Searching films with (11-20) faces for a target ionisation energy

The task is to pick out, from 9 films with (11-20) faces, one with an ionisation energy of 4.9 eV within 0.1 eV. The candidates are calculated singly with optB88-vdW in SIESTA 5.4.2. The crystal structures were relaxed beforehand with PBE.

For each candidate, the band gap is known from calculations done before. The values are:

| candidate | crystal structure | film | band gap (eV) |
|---|---|---|---|
| Bi(11-20) | R-3m | 6.9 Å | 0.230 |
| Al5Sb2P3(11-20) | R3m | 4.1 Å | 1.958 |
| LiGaSe2(11-20) | R3m | 6.1 Å | 1.419 |
| LiScS2(11-20) | R-3m | 5.5 Å | 0.960 |
| Sb(11-20) | R-3m | 6.6 Å | 0.387 |
| ZrSiC2(11-20) | P6_3mc | 6.6 Å | 0.704 |
| Cd2TeSe(11-20) | R3m | 6.8 Å | 1.485 |
| Al2Ga3P5(11-20) | R3m | 3.9 Å | 2.084 |
| SrZn2As2(11-20) | P-3m1 | 6.4 Å | 0.650 |

Earlier results for films with (11-20) faces show that those with a larger band gap mostly have a higher ionisation energy. We use this to guide the choice.

We began with LiGaSe2(11-20), whose ionisation energy comes out at 5.8 eV.

The result is above the target, so the next pick has a smaller band gap. That is ZrSiC2(11-20), with 0.704 eV, and it gives 3.4 eV.

Drawing a straight line through the two latest results, the target should sit at a band gap of roughly 1.151 eV. Among those left, LiScS2(11-20) is nearest at 0.960 eV. Its result is 4.9 eV.

This crystal meets the target of 4.9 eV, which completes the search.